The question here is which of 11 crystals of space group R-3m has a c-axis Drude plasma energy of 5.92 eV to within 0.30 eV. We calculate the c-axis Drude plasma energy candidate by candidate with PBE, using SIESTA 5.4.2.

Each candidate's volume per atom is already available from earlier calculations, and we list these values here.

```
candidate  volume per atom (Å³)
RhRu                      13.95
Ca2N                      23.70
LiAg                      16.37
Ba2N                      33.84
AuPt                      16.79
Li3In2                    19.41
Y2C                       23.00
CuPt                      14.01
CaGe2                     24.84
RuMo                      14.88
CaSi2                     22.63
```

Among crystals of space group R-3m, a larger volume per atom has mostly gone together with a lower c-axis Drude plasma energy in earlier results. This trend guides which candidate we try next. First in line is RhRu. Its c-axis Drude plasma energy is 8.54 eV. The value lies above the target, so we move to Li3In2, whose larger volume per atom of 19.41 Å³ should help. It gives 4.57 eV. The last two results, joined by a straight line, suggest a volume per atom of about 17.55 Å³. Among the remaining crystals, AuPt with 16.79 Å³ is closest. Its result is 6.10 eV. This meets the target of 5.92 eV within the tolerance, so the search ends with this crystal.